Search among crystals of space group P4mm for a set formation energy

Search among 11 crystals of space group P4mm for a formation energy of -2.296 eV/atom, tolerance 0.100 eV/atom. Method: PBE in VASP, one candidate per run.

Earlier runs already give the mean nearest-neighbour distance for all candidates. See the table.

| candidate | mean nearest-neighbour distance (Å) |
|---|---|
| TiNbMo2O10 | 1.77 |
| Mn3Cd2Ni3C2 | 2.10 |
| InAg2SbO5 | 2.16 |
| MnAlCoCu | 2.52 |
| NaSc2NbO6 | 2.02 |
| FeCoSiGe | 2.42 |
| TaCoPtRu | 2.62 |
| BaSrAl7Ge | 2.82 |
| Li2Be2CS | 2.08 |
| WMoSe6 | 2.35 |
| TiCoNiAg | 2.55 |

For crystals of space group P4mm, earlier results show a trend: those with a larger mean nearest-neighbour distance mostly have a higher formation energy. The search uses this.

1. WMoSe6 is calculated first and gives 0.107 eV/atom.
2. Too high. We choose TiNbMo2O10, with a smaller mean nearest-neighbour distance of 1.77 Å. It gives -2.361 eV/atom.

This is the crystal in question, and the search is done.